Which of 14 crystals that contain lutetium reaches a mean nearest-neighbour distance of 2.41 Å, within 0.03 Å? To answer this, I computed the mean nearest-neighbour distance of one candidate at a time with PBEsol in VASP. The table below gives the known mean atomic mass of every candidate.

<table>
<tr><th>candidate</th><th>structure</th><th>mean atomic mass (u)</th></tr>
<tr><td>LuCo3B2</td><td>P6/mmm</td><td>62</td></tr>
<tr><td>LuAg2</td><td>I4/mmm</td><td>130</td></tr>
<tr><td>GdLuO3</td><td>P3m1</td><td>76</td></tr>
<tr><td>Lu6AlGaO12</td><td>R-3</td><td>67</td></tr>
<tr><td>LuScIn2O6</td><td>I-42m</td><td>55</td></tr>
<tr><td>LuAlGa2S6</td><td>R3</td><td>53</td></tr>
<tr><td>Lu3InC</td><td>Pm-3m</td><td>130</td></tr>
<tr><td>LuNi2SiB2</td><td>I4/mmm</td><td>57</td></tr>
<tr><td>LaLuS3</td><td>C2/m</td><td>82</td></tr>
<tr><td>Lu2MgC2</td><td>P-3m1</td><td>80</td></tr>
<tr><td>RbLuSe2</td><td>R-3m</td><td>105</td></tr>
<tr><td>LuSe</td><td>NiAs type</td><td>127</td></tr>
<tr><td>Cs3LuBr3Cl3</td><td>R3m</td><td>92</td></tr>
<tr><td>LuVPb2O6</td><td>P4/mmm</td><td>74</td></tr>
</table>

Within crystals that contain lutetium, earlier calculations show that the mean nearest-neighbour distance mostly rises together with the mean atomic mass, such that a higher mean atomic mass means a larger mean nearest-neighbour distance. The search followed this trend. The search opened with RbLuSe2, which yielded 2.95 Å. Since the result is above the target, the next candidate was LuCo3B2, with a lower mean atomic mass of 62 u. This gave 2.18 Å. Since the result is below the target, the next candidate was Lu2MgC2, with a higher mean atomic mass of 80 u. This gave 2.43 Å. This crystal is therefore the one I was looking for.